We look for the thickness of a film with (11-20) faces that brings the mean nearest-neighbour distance of Be (hcp) to 2.175 Å (tolerance 0.002 Å), calculating with PBE in GPAW. Only a fixed set of settings can be run here: 3.4, 6.8, 10.2 and 13.6 Å.

The first run, at 3.4 Å, gives 2.133 Å. We started at the end of the range, and the result came out too low. That leaves settings on one side only. Next is 6.8 Å, which gives 2.155 Å.

That was the right way, though not far enough. A run further on, at 10.2 Å, gives 2.176 Å. That matches 2.175 Å within the tolerance, so no more runs are needed.